For Zr6Al2Co (P-62m), we want to find the strain along [11-20] under uniaxial stress at which the density comes to 5.95 g/cm³, within 0.01 g/cm³. We answer this with calculations using PET-OMat-S in UPET 0.3.1. We cannot choose any setting we like here. The only ones we can run are 0, +1.5, +3 and +4.5 %.

To start, we run the calculation at 0 %. It gives 6.02 g/cm³. At this point the result is too high. Here a basic fact helps us: stretching a crystal usually lowers its density. Following it, we choose +3 % for the next run and obtain 5.95 g/cm³. We have reached 5.95 g/cm³ within the tolerance, and the search ends here.